For La2Ti2O7 (Fd-3m), the share of Ti replaced by Hf is adjusted until the calculated density lies within 0.10 g/cm³ of 7.88 g/cm³. All runs use MACE-MPA-0 in MACE. Runs can be performed at 0, 25, 50, 75 and 100 %, and at no other setting.

A first calculation at 0 % returns 5.60 g/cm³. An extreme setting was used first and gave a value below the target. The search is thus confined to the settings on the opposite side, of which 50 % is taken next. It yields 6.79 g/cm³.

A straight line through the two most recent runs puts the target at roughly 96 %. The next run uses 100 %, the closest possible setting, and yields 7.87 g/cm³. The tolerance is met, and no further runs are needed. The search took three runs.